**Identification among films that contain sodium of a crystal with a given ionisation energy**

From a set of 8 films that contain sodium, a crystal with an ionisation energy of 5.1 eV (tolerance 0.1 eV) is sought. The calculations are carried out with PBEsol in VASP, for one candidate at a time. For each candidate, the band gap is available from earlier work and appears in the table below.

```
candidate      crystal structure                     film  band gap (eV)
NaBS2(010)                P2_1/c                    8.2 Å            2.1
Na2S(001)                   Pnma                    8.3 Å            1.9
Na3LiO2(111)                   –  13 Å, Li at the surface            2.1
NaMgAs(001)               P4/nmm                   14.2 Å            1.0
K2Na3Cl5(100)             I4/mmm                    4.2 Å            4.6
Na2SO4(010)                 Fddd                   12.2 Å            4.4
Na3AlP2(001)                Ibam                    9.0 Å            1.0
Na3PS4(001)                I-43m                   10.4 Å            2.5
```

In earlier results for films that contain sodium, those with a larger band gap have, for the most part, a higher ionisation energy. The selection of candidates takes this into account. Calculated first, K2Na3Cl5(100) gives an ionisation energy of 6.3 eV. That is too high, so the next candidate has a smaller band gap: Na3PS4(001), at 2.5 eV. It gives 5.7 eV. Too high, so Na2S(001) is tried next, with a smaller band gap of 1.9 eV. Its result is 3.8 eV. Too low. The search turns to NaBS2(010), whose band gap of 2.1 eV is larger, and finds 5.1 eV. This lies within the tolerance around the target of 5.1 eV, so this crystal is the one sought. The search required four runs.